At which biaxial strain in the (0001) plane does Ge2Sn4Te5Se (P3m1) reach a volume per atom of 29.907 Å³, within 0.080 Å³? We answer that by running PBE calculations in VASP 6.6.1. Keep in mind that the choices are -3, -1.5, 0, +1.5 and +3 %. We can't do a run at any other setting.

At +1.5 %, the result is 31.140 Å³. We know that stretching a crystal usually gives it more volume. With the current value too high, the sensible next step is 0 %, and that gives 30.718 Å³.

A linear estimate based on the last two runs says about -2.9 %. The nearest setting we have is -3 %, giving 29.926 Å³. This is close enough to 29.907 Å³, within the tolerance, so the search is done after three runs.